Target: a mean nearest-neighbour distance of 3.073 Å (tolerance 0.001 Å) for PbBi4Te7 (P-3m1), to be reached by adjusting the biaxial strain in the (0001) plane. Method PET-OMAD-S+D3(BJ), code UPET. No settings other than -1.5, -0.75, 0 and +0.75 % can be run.

At 0 %, the result is 3.078 Å.

The search moves to −0.75 %, because the value is too high and stretching a crystal usually moves its atoms apart. At −0.75 % the result is 3.074 Å. This is within the tolerance, and the search ends after two runs.